The question addressed here is which of 14 films with (11-20) faces has a surface energy of 0.58 J/m², within 0.07 J/m². The surface energy is calculated with PBEsol in GPAW 26.7.0 for one candidate at a time. For each of the candidates, the mean nearest-neighbour distance is known from previous calculations, as summarised in the table that follows.

```
candidate         crystal structure    film  mean nearest-neighbour distance (Å)
YSi2(11-20)                  P6/mmm   8.1 Å                                 2.56
ZnSiN2(11-20)                  R-3m   5.6 Å                                 1.83
AlBP2(11-20)                    R3m   7.0 Å                                 2.04
Cd2HgTeS2(11-20)               P3m1   8.6 Å                                 2.53
Ge2SnSe2S(11-20)               P3m1   5.9 Å                                 2.48
GaAlAs2(11-20)                  R3m  10.0 Å                                 2.45
Pb2SeS(11-20)                  R-3m   8.5 Å                                 2.76
GeSe(11-20)                     R3m  21.5 Å                                 2.58
AlInS3(11-20)                   R3c   6.3 Å                                 2.34
LiInTe2(11-20)                 P3m1   9.0 Å                                 2.70
Al2SbAs(11-20)                 P3m1  10.4 Å                                 2.50
AlCuO2(11-20)              P6_3/mmc   5.7 Å                                 1.82
NiCu(11-20)                    R-3m   6.2 Å                                 2.39
TiP(11-20)                 P6_3/mmc   5.2 Å                                 2.35
```

Previous results for films with (11-20) faces suggest an opposing trend: where the mean nearest-neighbour distance is larger, the surface energy is mostly lower, and the search draws on this. Starting with GeSe(11-20), the calculation gives a surface energy of 0.39 J/m². The result is too low, so a candidate with a smaller mean nearest-neighbour distance is needed, and Ge2SnSe2S(11-20), at 2.48 Å, gives 0.43 J/m². From a straight line through the last two results, the target should correspond to a mean nearest-neighbour distance of roughly 2.10 Å, and the nearest remaining candidate, AlBP2(11-20) with 2.04 Å, gives 0.81 J/m². Drawing a straight line through the two most recent results places the target near a mean nearest-neighbour distance of 2.31 Å, so AlInS3(11-20), the closest of those left at 2.34 Å, is calculated next and yields 0.56 J/m². This crystal thus meets the target of 0.58 J/m², which concludes the search.